# Finding the biaxial strain in the (0001) plane that gives GaSe (R3m) the right volume per atom

At what biaxial strain in the (0001) plane does GaSe (R3m) arrive at a volume per atom of 24.08 Å³, give or take 0.08 Å³? The search below answers this with SevenNet-0+D3(BJ) calculations in SevenNet. Because runs can only be performed at -2, -1, 0, +1 and +2 %, the question comes down to choosing among these settings.

To begin with, a run at 0 % gives 24.80 Å³.

It is known that stretching a crystal usually gives it more volume. Since the value found so far is too high, the search shifts accordingly to -1 %, where the result is 24.42 Å³.

A linear estimate from the last two runs points to roughly -1.9 %, so the next run uses the nearest available setting, -2 %, and yields 24.03 Å³.

This is within the tolerance of the target value, so no further runs are needed.